At which biaxial strain in its plane does the band gap of Mo2SeS3 (single layer) reach 1.63 eV, within 0.02 eV? Calculations with LDA in GPAW answer this. The crystal structures were relaxed with PBEsol before these calculations. The data set covers -1, -0.5, 0, +0.5 and +1 % and no other settings.

Run 1 is at −0.5 %. The result is 1.73 eV.

This is above the target, and the direction is not yet known. The next run is at −1 % and gives 1.74 eV.

Going the other way, the next run is at 0 %. It gives 1.70 eV.

This is closer, but not close enough. We go further, to +0.5 %. The result is 1.66 eV.

A linear estimate places the target at about +0.88 %. So the next run is at +1 %, which gives 1.58 eV.

No available setting works. +0.5 % gives a result on one side of 1.63 eV and +1 % on the other. They are neighbours. Both miss the tolerance. The nearest result is 1.66 eV, from +0.5 %. Interpolating between the two gives about +0.69 %.